In this example we have 11 crystals that contain bromine and want to find one whose formation energy is -1.44 eV/atom, within 0.08 eV/atom. The formation energy is calculated for one candidate at a time, using PET-OMat-S in UPET 0.3.1.

For each candidate we also know the mean nearest-neighbour distance from previous calculations. These values are collected in the following table.

| candidate | structure | mean nearest-neighbour distance (Å) |
|---|---|---|
| Pd2Sb2PBr | P2_1 | 2.5664 |
| Ni2BrN | P3m1 | 1.9813 |
| CsCdBr3 | cubic perovskite | 3.0436 |
| MgVPBr | P4/mmm | 2.5984 |
| TaBrN | Cmmm | 2.2497 |
| CsSrBr3 | Pnma | 3.1853 |
| Li2IBr | P4/mmm | 2.8777 |
| CuAgBr2 | R3m | 2.5254 |
| SrBr2 | Pnma | 3.1259 |
| Li6VBr4Cl4 | I4/mmm | 2.5815 |
| ZnHgBiBr | P3m1 | 2.7168 |

Earlier results for crystals that contain bromine show that those with a larger mean nearest-neighbour distance mostly have a lower formation energy, and we can use this to guide our choice.

1. Our first choice is Ni2BrN. Its formation energy turns out to be 0.20 eV/atom.
2. This is too high, so we next try a crystal with a larger mean nearest-neighbour distance: ZnHgBiBr, whose mean nearest-neighbour distance is 2.7168 Å. It gives -0.19 eV/atom.
3. Since the result is too high, the next candidate should have a larger mean nearest-neighbour distance. SrBr2, at 3.1259 Å, gives -2.29 eV/atom.
4. Estimate by straight line: mean nearest-neighbour distance ≈ 2.9603 Å. Next Li2IBr (2.8777 Å): -1.45 eV/atom.

That is close enough to -1.44 eV/atom, which makes this crystal the one we wanted. We needed four runs to find it.